This search varies the strain along [0001] under uniaxial stress for Ba3MgNb2O9 (P-3m1). The target is a minimum direct gap of 3.24 eV, give or take 0.01 eV. The calculations use r2SCAN+rVV10 in VASP. The crystal structures were relaxed beforehand with r2SCAN. Calculations can be done for -3.6, -2.4, -1.2 and 0 % and for no other setting.

A run at 0 % comes first. It gives 3.44 eV.

The first run sat at the edge of the available settings. Its value came out too high. All remaining candidates lie on one side, and -1.2 % is next. It yields 3.42 eV.

That step helped, but not enough. We go on to -2.4 %. There the value is 3.35 eV.

Drawing a straight line through the last two results gives about -4.3 %. The nearest setting we can use is -3.6 %. There the value is 3.24 eV.

This is close enough to the target of 3.24 eV. The search is complete.